### Setting the lattice parameter c of InTl2I3 (Cmmm) through the pressure

You want to know what pressure brings the lattice parameter c of InTl2I3 (Cmmm) to 4.09 Å, give or take 0.02 Å. I find out with PBEsol in Quantum ESPRESSO 7.5. The available runs cover 0, 1.5, 3 and 4.5 GPa, with nothing in between.

The first run, at 1.5 GPa, gives 4.04 Å.

At this point the result is too low, and pressure usually shortens the lattice parameters. That points to 0 GPa, and the run there gives 4.12 Å. Although 4.09 Å falls between the results for the neighbouring settings 0 GPa and 1.5 GPa, neither of them comes within the tolerance, so the search ends without a match. Of the two, 0 GPa comes closest with 4.12 Å, and interpolating linearly between them puts the target near 0.6 GPa.